Biaxial strain in the (001) plane and the volume per atom of TaNbAl2N4O2 (P1)

For TaNbAl2N4O2 (P1), the question was at which biaxial strain in the (001) plane its volume per atom would equal 16.70 Å³, within 0.03 Å³. It was answered with SevenNet-l3i5+D3(BJ) calculations run in SevenNet. Only -2, -1, 0, +1 and +2 % were available as settings for the runs.

The starting point was +1 %, where the value came out as 16.55 Å³.

The value so far was too low. Since stretching a crystal usually gives it more volume, the next run used +2 %, which gave 16.68 Å³. This met the target: at +2 % the value was 16.68 Å³, after two runs in all.